Below, the biaxial strain in the (11-20) plane is varied for B2PN (R3m) until its maximum zone-centre phonon frequency without LO shift lies within 3 cm⁻¹ of 994 cm⁻¹. The calculations were done in CP2K with LDA. Calculations are available only at the following settings: -0.8, 0, +0.8 and +1.6 %.

A first calculation at 0 % yields 1014 cm⁻¹. Too high. Since one point says nothing about the direction, we make a second run at +1.6 %, which gives 968 cm⁻¹. A straight line through the last two runs reaches the target at about +0.70 %. The nearest setting available is +0.8 %, which gives 992 cm⁻¹. This is within the tolerance, so the search stops here.